### ScInN2 (P4/mmm): volume per atom against biaxial strain in the (001) plane

For ScInN2 (P4/mmm), the volume per atom depends on the biaxial strain in the (001) plane. This search finds the biaxial strain in the (001) plane that gives a volume per atom of 11.61 Å³, within 0.02 Å³. The calculations are done with PBEsol in Quantum ESPRESSO 7.5. Runs are possible only at the following settings: -3, -2, -1 and 0 %.

The starting setting is 0 %. The calculated value there is 11.88 Å³.

The value so far is too high. Since stretching a crystal usually gives it more volume, the next setting is taken from the side this points to. That setting is −2 %. It gives 11.60 Å³.

This meets the tolerance. The workflow ends the search.

Interpolation gives about −1.93 % as the setting for exactly 11.61 Å³.